Among 11 crystals that contain strontium, I want one whose minimum direct gap is 2.586 eV, within 0.100 eV. I run PW91 in VASP 6.6.1, one candidate after another.

From previous calculations, the candidates have the following formation energies:

```
candidate,formation energy (eV/atom)
SrCaTiSnO6 (Pmmm),-2.71
SrAl2B2Se7 (R32),-0.64
SrCaSn2O6 (Fm-3m),-2.23
BaSrTiSnO6 (Pmmm),-2.73
BaSrHf2O6 (P4/mmm),-3.47
SrAl2B2S7 (R32),-0.93
SrLi3GaTe4 (P-43m),-0.76
SrTiSnPbO6 (Pmmm),-2.32
SrAl2B2O7 (R32),-2.96
SrSnB2O6 (R-3),-2.51
SrSn2PbO6 (Fm-3m),-1.87
```

Earlier results for crystals that contain strontium show that those with a higher formation energy mostly have a smaller minimum direct gap. I use this to choose candidates. I begin with SrCaTiSnO6 and get a minimum direct gap of 2.942 eV. The result is above the target, so the next pick has a higher formation energy. That is SrSnB2O6, with −2.51 eV/atom, and it gives 4.114 eV. The result for SrSnB2O6 moved away from the target, against the rule of thumb. So the formation energy is not all that counts. I continue. Since the result exceeds the target, the next candidate should have a higher formation energy. This is SrAl2B2S7 (−0.93 eV/atom), which gives 2.466 eV. That is below the target. Next is SrSn2PbO6, with a lower formation energy of −1.87 eV/atom. Result: 1.083 eV. Against expectation, SrSn2PbO6 ends up further from the target. Other things besides the formation energy matter. I carry on. Since the result is too low, we go to a lower formation energy: SrTiSnPbO6, at −2.32 eV/atom, gives 2.521 eV. That is the crystal sought. I needed five runs to find it.